We look for a crystal with a surface energy of 1.517 J/m², within 0.080 J/m², among 12 films with (110) faces, calculating one candidate after another with PET-OMat-S in UPET. Earlier calculations already give the mean nearest-neighbour distance of each candidate, as the table below shows.

| candidate | crystal structure | film | mean nearest-neighbour distance (Å) |
|---|---|---|---|
| VNiPt(110) | Imm2 | 10.8 Å | 2.54 |
| Al2CuIr(110) | Cmme | 10.8 Å | 2.53 |
| HfTiCN(110) | P4/mmm | 4.5 Å | 2.11 |
| FeCo2Ge(110) | Heusler | 6.0 Å | 2.43 |
| VNi2(110) | Immm | 8.1 Å | 2.44 |
| InTe(110) | rock salt | 6.7 Å | 3.08 |
| AlCoCu(110) | half-Heusler | 5.8 Å | 2.36 |
| ScAg(110) | CsCl type | 9.6 Å | 2.86 |
| CdTe(110) | zinc blende | 4.7 Å | 2.79 |
| Cs2Te3(110) | Cmc2_1 | 20.6 Å | 3.22 |
| Li2AgSn(110) | Heusler | 4.6 Å | 2.80 |
| GeN2(110) | Pa-3 | 5.0 Å | 1.56 |

Looking at earlier results for films with (110) faces, a larger mean nearest-neighbour distance generally comes with a lower surface energy. This trend, limited to films with (110) faces, shapes the search. For FeCo2Ge(110), the first crystal calculated, the surface energy is 1.610 J/m². That is too high, so the next candidate should have a larger mean nearest-neighbour distance: VNi2(110), with 2.44 Å. It gives 2.332 J/m². Contrary to the rule of thumb, VNi2(110) takes us further from the target, a reminder that the mean nearest-neighbour distance is not the whole story. We carry on. To bring the value down, the next choice has a larger mean nearest-neighbour distance: ScAg(110), at 2.86 Å, giving 1.019 J/m². A linear estimate from the two latest results places the target at about 2.70 Å in mean nearest-neighbour distance. CdTe(110), at 2.79 Å, is the closest remaining candidate, giving 0.156 J/m². CdTe(110) goes the wrong way, which shows that the mean nearest-neighbour distance alone does not decide the outcome. The search continues. Since the value is below the target, a crystal with a smaller mean nearest-neighbour distance comes next. Al2CuIr(110), whose mean nearest-neighbour distance is 2.53 Å, yields 1.526 J/m². That settles it: this is the crystal that meets the target of 1.517 J/m².